# Tuning the volume per atom of VMn (CsCl type) by biaxial strain in the (001) plane

The task is to locate the biaxial strain in the (001) plane at which VMn (CsCl type) reaches a volume per atom of 11.07 Å³, with a tolerance of 0.02 Å³. Calculations were done with PBEsol in VASP 6.6.1. Runs are available only at -3, -2, -1 and 0 %.

Run 1 was made at 0 % and gave 11.42 Å³. The value so far is too high. Since stretching a crystal usually gives it more volume, the next run moves to -1 %, which gives 11.25 Å³. A straight line through the last two runs reaches the target at about -2.1 %. The nearest available setting is -2 %, which gives 11.08 Å³. That is within tolerance of the target, so the search stops here.

Each run discussed so far appears in the following table, listed in the order it was made.

| strain (%) | volume per atom (Å³) |
|---|---|
| 0 | 11.42 |
| -1 | 11.25 |
| -2 | 11.08 |